Among 10 crystals of the WC type, the aim is one with a mean nearest-neighbour distance of 2.648 Å, give or take 0.030 Å. The mean nearest-neighbour distance is calculated with PBEsol in VASP for one candidate after another.

Each candidate comes with a known mean atomic mass, shown in the following table.

```
candidate	mean atomic mass (u)
NbC	52.46
CrN	33.00
WN	98.92
TiCu	55.71
SnSb	120.23
InP	72.90
MnPd	80.68
MoN	54.98
TiCo	53.40
InAg	111.34
```

For crystals of the WC type, earlier calculations suggest that the mean nearest-neighbour distance is mostly larger when the mean atomic mass is higher. The choice of candidates follows that trend.

The first candidate is CrN, and its mean nearest-neighbour distance comes out as 2.001 Å. To bring the value up, a crystal with a higher mean atomic mass is chosen: InP, at 72.90 u. It gives 2.767 Å. Above the target, then. Next in line is TiCu, chosen for its lower mean atomic mass of 55.71 u, and it gives 2.649 Å. This is the crystal the search was looking for, found after three runs.